**Refractive index at 589 nm with excitons of AlAs (zinc blende) as a function of biaxial strain in the (111) plane**

At what biaxial strain in the (111) plane does the refractive index at 589 nm with excitons of AlAs (zinc blende) come to 3.326, within 0.004? Calculations with HSE06+BSE in VASP 6.6.1 answer this. The crystal structures were relaxed beforehand with r2SCAN. Values exist only at -2, -1, 0 and +1 %, with no intermediate settings.

At 0 % the result is 3.352. To learn which way lowers the value, which is too high, a second run at +1 % follows, with 3.390. A straight line through the last two runs reaches the target at about -0.7 %, and the nearest available setting, -1 %, gives 3.325. As this lies within the tolerance, no further runs are needed. The search took three runs.